At which biaxial strain in the (010) plane does the effective hole mass of W3MoS8 (Imm2) reach 0.753 mₑ, within 0.007 mₑ? This is answered with r2SCAN+D3(BJ) calculations in VASP 6.6.1. The calculations are limited to -3, -2, -1 and 0 %, and no other settings are possible.

Run 1 is at 0 %. It gives 0.670 mₑ.
Next run: -2 %, which gives 0.758 mₑ. It was chosen because the first run used a setting at one end of the range and gave too low a value, so all remaining candidates lie on one side.
With this, the target 0.753 mₑ is met within the tolerance. The search is complete.